Searching point defects in crystals that contain antimony for a target change in volume per atom

This search looks for a change in volume per atom of 0.997 %, within 0.100 %, among 14 point defects in crystals that contain antimony, calculating one candidate at a time with CHGNet 0.3.0 in the chgnet package. The distance to the site's neighbours of every candidate is known from earlier calculations:

```
candidate   crystal structure                                                             defect  mean distance to neighbours (Å)
K2Pb2SbP                 P3m1                                         Ge-doped, cell of 24 atoms                             2.88
MgAuSb                  I-4m2  Si-doped, −2% biaxial strain in the (001) plane, cell of 24 atoms                             2.59
In3SbP2                  P3m1                                         Si-doped, cell of 24 atoms                             2.56
Na2AgSb                  Cmcm                                                           12.5% Ge                             2.63
SrCu2Sb2               P4/nmm                                                             25% Bi                             2.74
GaAlSb2                   R3m                                                           14.3% Zn                             2.65
Ga2InSbAs2               P3m1                                                             25% Cd                             2.82
In6Sb5P                 P-3m1                                                           6.67% Sn                             3.14
PtSb2                    Pa-3                                                           6.25% Bi                             2.86
Al3Sb2As                 P3m1                                         Se-doped, cell of 36 atoms                             2.65
K5Sr2Sb3               I4/mmm                                         Ba-doped, cell of 30 atoms                             3.93
GaIn3SbAs3               Pmm2                    8.33% Te, +1% biaxial strain in the (001) plane                             2.89
Ga5Sb4P                   R3m                                                             20% Ge                             2.67
AlInSbP                  P3m1                                                             25% Mg                             2.77
```

For point defects in crystals that contain antimony, earlier results show distance to the site's neighbours and change in volume per atom mostly rising together. A larger distance to the site's neighbours therefore points to a larger change in volume per atom.

First calculated is PtSb2 with 6.25% Bi: 0.806 %. This is too low, so the next candidate has a larger distance to the site's neighbours: GaIn3SbAs3 with 8.33% Te, at 2.89 Å. It gives 1.576 %. A smaller distance to the site's neighbours should lower the result, so Ge-doped K2Pb2SbP (2.88 Å) follows and gives 1.064 %. This is the crystal the search was looking for.